**Searching among crystals of space group P4/mmm that contain carbon for a target shear modulus**

Out of 9 crystals of space group P4/mmm that contain carbon, I looked for one with a shear modulus of 23 GPa, within 5 GPa. Each candidate was calculated in turn using SevenNet-l3i5 in SevenNet.

The table below lists the formation energy of each candidate, taken from earlier calculations.

| candidate | formation energy (eV/atom) |
|---|---|
| HfTiCN | -1.33 |
| Hf2CN | -1.46 |
| NbCrCN | -0.35 |
| La6ZnSiC2 | -0.26 |
| HfVCN | -0.86 |
| Cr2CN | -0.21 |
| HfMoCN | -0.64 |
| TiRuCN | -0.18 |
| Mn6GaAuC2 | -0.12 |

The choice of candidates was guided by earlier results for crystals of space group P4/mmm that contain carbon, in which a higher formation energy is mostly accompanied by a lower shear modulus.

First, Hf2CN was calculated, and the result is 153 GPa. As this is too high, a crystal with a higher formation energy was needed, and La6ZnSiC2, at -0.26 eV/atom, gives 25 GPa. This lies close enough to the target of 23 GPa, so the search ended with this crystal after two runs.